The question here is which share of La replaced by Y gives LaAlO3 (cubic perovskite) a mean nearest-neighbour distance of 2.0136 Å, within 0.0030 Å. We calculate the mean nearest-neighbour distance with r2SCAN+D3(BJ)-ATM, using the unnamed code. The calculations are possible at 0, 25, 50, 75 and 100 % and at no other setting.

At 100 %, our first run yields 1.9891 Å.

I start at one end of the range, and the result falls short. This leaves settings on one side only. With 50 %, the value becomes 2.0149 Å.

This lies within the tolerance of the target, so the search ends after two runs.